**A target cohesive energy among crystals that contain magnesium**

The task is to find, among 10 crystals that contain magnesium, a crystal whose cohesive energy is 4.24 eV/atom to within 0.06 eV/atom. Candidates are computed one by one with r2SCAN in VASP. The geometries used here come from an earlier relaxation with AFQMC. The candidates and their known mean atomic masses are as follows.

\begin{tabular}{lr}
\hline
candidate & mean atomic mass (u) \\
\hline
MgS (rock salt) & 28.18 \\
MgBeC (half-Heusler) & 15.11 \\
MgTe (rock salt) & 75.95 \\
MgO (CsCl type) & 20.15 \\
MgSe (zinc blende) & 51.64 \\
MgO (zinc blende) & 20.15 \\
MgO (rock salt) & 20.15 \\
MgS (zinc blende) & 28.18 \\
MgSe (rock salt) & 51.64 \\
Mg2C (antifluorite) & 20.21 \\
\hline
\end{tabular}

The choice is guided by what earlier results show for crystals that contain magnesium, namely that a higher mean atomic mass mostly comes with a lower cohesive energy. The search begins with MgTe, which gives 2.99 eV/atom. Since this falls short, we choose a candidate with a lower mean atomic mass, namely MgSe (zinc blende) (51.64 u). Its result is 3.60 eV/atom. Too low. The next candidate, MgS (rock salt), has a lower mean atomic mass (28.18 u) and gives 4.02 eV/atom. The linear estimate from the last two results places the target near a mean atomic mass of 15.89 u. The closest remaining candidate is MgBeC, at 15.11 u, which yields 4.21 eV/atom. Since the result lies within the tolerance, this is the crystal sought and no further candidates need checking.